We search 14 crystals that contain tungsten for one whose density equals 11.774 g/cm³ within 0.300 g/cm³. Each candidate requires a calculation with PBEsol, carried out in VASP. Each candidate's mean atomic mass is available beforehand and is shown in the table.

```
candidate,mean atomic mass (u)
TiNb5W2C4 (Pm),77.3
HfWCN (P4/mmm),97.1
CrW2CN2 (Imm2),76.6
Ta2NbWO8 (P-1),63.9
TaCo6W (P4/mmm),89.8
WMoS3O (Imma),65.3
GaCuW2O8 (P2),52.4
Ti3Cu2W (P4/mmm),75.8
LiLaW2O8 (I-4),53.5
Ag2W3O9 (P-3m1),65.1
WGe2PbO8 (Cmm2),55.4
Ca2WTeO8 (I-4),43.3
TiW (CsCl type),115.9
TaCrWN3 (P3m1),76.5
```

Since earlier results for crystals that contain tungsten show that a higher mean atomic mass mostly comes with a higher density, the candidates are chosen with this in mind.

The first candidate is WGe2PbO8, and its density comes out as 7.996 g/cm³.

The result falls short of the target. The next candidate therefore has a higher mean atomic mass: TiNb5W2C4 (77.3 u), which gives 9.734 g/cm³.

From the last two results, a linear estimate places the target near a mean atomic mass of 103.0 u. HfWCN, with 97.1 u, is the nearest candidate left and gives 14.899 g/cm³.

The last two results indicate, by a linear estimate, a mean atomic mass of roughly 85.1 u. Among those left, TaCo6W with 89.8 u is nearest, and its result is 13.135 g/cm³.

The rule guiding the search and the values computed so far both point to a mean atomic mass from 77.3 u to 89.8 u. Every candidate not yet tried lies outside this interval. The search therefore ends after four runs, with TaCo6W closest at 13.135 g/cm³.